The biaxial strain in the (100) plane at which Si5GeN8 (Pm) reaches a given mean nearest-neighbour distance

The runs below search for the biaxial strain in the (100) plane that gives Si5GeN8 (Pm) a mean nearest-neighbour distance of 1.7258 Å, allowing 0.0020 Å either way. They were done with r2SCAN in the unnamed code. The settings covered by the runs are -3.6, -2.4, -1.2 and 0 %. No other settings can be checked with this data.

Starting at 0 %, the calculation gives 1.7367 Å. So far the value is too high. It is known that stretching a crystal usually moves its atoms apart. This points to -1.2 % as the next setting, and the run there gives 1.7292 Å. The result came closer to the target but did not reach it, so the search continues to -2.4 %. There the result is 1.7202 Å. No available setting gives a result close enough to 1.7258 Å. The target lies between the results of two neighbouring settings, -2.4 % and -1.2 %, and neither is within the tolerance. -1.2 % comes closest, with 1.7292 Å. On a straight line between the two results, the target falls at about -1.7 %.